For Ge5Sn3 (P-43m), I want the share of Ge replaced by C that puts the formation energy at 0.8561 eV/atom, within 0.0800 eV/atom. The runs use MACE-MPA-0 in MACE 0.3.16. I could only run the calculations at 0, 20, 60, 80 and 100 %.

The run at 100 % comes first and gives 1.0595 eV/atom. At the extreme setting used first, the computed value is too high. The remaining settings lie on a single side, and 60 % is taken next. It gives 0.6544 eV/atom.

A straight line through the last two runs reaches the target at about 80 %. The nearest available setting is 80 %, which gives 0.6696 eV/atom. The search ends without a match. The target, 0.8561 eV/atom, falls between the results for the neighbouring settings 80 % and 100 %, and neither result is within the tolerance. My best run is 80 %, with 0.6696 eV/atom. A linear estimate between the two gives about 90 %.